At which pressure does the minimum direct gap of Si5Ge3 (Cmm2) reach 0.182 eV, within 0.004 eV? To answer this, we ran GFN1-xTB calculations in tblite. The available runs cover 0, 2, 4 and 6 GPa, and nothing in between or beyond.

The search begins at 0 GPa, with a result of 0.238 eV. An extreme setting was tried first. The value there is too high. Only one direction is left open. Setting 2 GPa is run next. It yields 0.203 eV.

Drawing a straight line through the last two results puts the target near 3.2 GPa. The nearest setting we can use is 4 GPa, with a result of 0.181 eV. That counts as a match for the target, and the search ends here after three runs.